## Finding a crystal with a set volume per atom among crystals of four elements

Using AM05 in SIESTA, we calculate the volume per atom of 12 crystals of four elements one by one until a value of 10.9 Å³, within 0.8 Å³, turns up. The table below gives the known mean atomic mass of every candidate.

\begin{tabular}{lr}
\hline
candidate & mean atomic mass (u) \\
\hline
AlGa2InSb4 (P-4m2) & 96 \\
Ti2GeSnO8 (Pmmm) & 35 \\
Zr2TaNbN4 (Cm) & 64 \\
SiGeSn2O8 (P-4m2) & 39 \\
Ag2PdGeO4 (I-4m2) & 57 \\
MgZnIn4O8 (F-43m) & 48 \\
RbLiTa2O6 (Fm-3m) & 55 \\
Zn4Te2SeS (C2/m) & 78 \\
SrZrAg2Sn2 (R3m) & 105 \\
TiNb2CoCu6 (P4mm) & 67 \\
NbSn2BiO6 (Amm2) & 64 \\
Cs3Rb2Ca2As3 (Imm2) & 87 \\
\hline
\end{tabular}

Earlier results for crystals of four elements point to a trend. A higher mean atomic mass mostly comes with a larger volume per atom, so we pick candidates accordingly.

1. The calculation for MgZnIn4O8, our first candidate, gives a volume per atom of 13.1 Å³.
2. The last value is too high. A lower mean atomic mass points to SiGeSn2O8, at 39 u, which gives 24.2 Å³.
3. The result for SiGeSn2O8 moved away from the target, against the rule of thumb, so the mean atomic mass is not all that counts. The search goes on. As the value is too high, Ti2GeSnO8 is calculated next, its mean atomic mass being lower at 35 u. The result is 10.8 Å³.

This is the crystal we were looking for, so the search ends here.